A search among crystals of three elements for a crystal with a given shear modulus

The question is which of 12 crystals of three elements has a shear modulus of 10.00 GPa, within 1.00 GPa. We calculate the shear modulus for one candidate at a time, with rev-vdW-DF2 in VASP 6.6.1. For each candidate, the volume per atom is known from previous calculations, as listed here.

\begin{tabular}{lrr}
\hline
candidate & structure & volume per atom (Å³) \\
\hline
CaH2O2 & P-3m1 & 10.706 \\
ScPdSb & half-Heusler & 21.232 \\
MoTeS & P6\_3mc & 21.121 \\
ScSiTe3 & P-31m & 30.201 \\
ZrHfS4 & P3m1 & 22.487 \\
ZrSeS & P2/m & 23.857 \\
SiGe3S8 & I-42m & 21.852 \\
ScPtSb & half-Heusler & 21.417 \\
FeCoTe2 & P-4m2 & 21.328 \\
HfPtSi & half-Heusler & 18.674 \\
SnSeS & P-3m1 & 24.628 \\
Mg3I5Cl & P31m & 32.660 \\
\hline
\end{tabular}

To guide the choice, we rely on a trend seen in earlier results for crystals of three elements: where the volume per atom is larger, the shear modulus is mostly lower.

The first candidate is SnSeS. Its shear modulus comes out as 19.73 GPa. We are above the target and go to a larger volume per atom: the calculation for ScSiTe3, with a volume per atom of 30.201 Å³, yields 17.43 GPa. That is too high, so a crystal with a larger volume per atom is next: Mg3I5Cl, with a volume per atom of 32.660 Å³. It gives 9.85 GPa. That meets the target of 10.00 GPa, so the search stops with this crystal.